Here the task is to pick, out of 15 crystals that contain calcium, one whose mean nearest-neighbour distance is 3.0796 Å, within 0.0500 Å. Each candidate is run separately with HSE06 in the unnamed plane-wave code. The table lists the known mean atomic mass for each candidate.

```json
[
  {"candidate": "Ca2Ti2O5 (P4/mmm)", "mean atomic mass (u)": 28.43},
  {"candidate": "CaWO4 (I4_1/a)", "mean atomic mass (u)": 47.99},
  {"candidate": "BaSrCa2Sb2O (Imm2)", "mean atomic mass (u)": 80.66},
  {"candidate": "Ca4Bi2O (I4/mmm)", "mean atomic mass (u)": 84.90},
  {"candidate": "Ca4As2O (I4/mmm)", "mean atomic mass (u)": 46.59},
  {"candidate": "Ca2ScBiO6 (R-3)", "mean atomic mass (u)": 43.01},
  {"candidate": "Ca2SiO4 (I4/mmm)", "mean atomic mass (u)": 24.61},
  {"candidate": "CaAl2Te4 (P-42m)", "mean atomic mass (u)": 86.35},
  {"candidate": "Ca2AuBrO2 (R-3m)", "mean atomic mass (u)": 64.84},
  {"candidate": "Ba2SrCaAg4Bi4 (C2/m)", "mean atomic mass (u)": 139.15},
  {"candidate": "Ca2ZnWO6 (I4/m)", "mean atomic mass (u)": 42.54},
  {"candidate": "CaHgO2 (R-3m)", "mean atomic mass (u)": 68.17},
  {"candidate": "Ca2ZnTe3 (P6_322)", "mean atomic mass (u)": 88.06},
  {"candidate": "Ba2Sr2CaO5 (Cm)", "mean atomic mass (u)": 57.00},
  {"candidate": "CaPbO3 (R-3)", "mean atomic mass (u)": 59.05}
]
```

For crystals that contain calcium, earlier results suggest that a higher mean atomic mass usually comes with a larger mean nearest-neighbour distance, so the choice follows that trend. I began with Ba2Sr2CaO5 and got a mean nearest-neighbour distance of 2.4998 Å. The value falls short, so the choice falls on Ca2ZnTe3, which has a higher mean atomic mass of 88.06 u. It gives 3.0932 Å. This crystal matches 3.0796 Å within tolerance, which ends the search.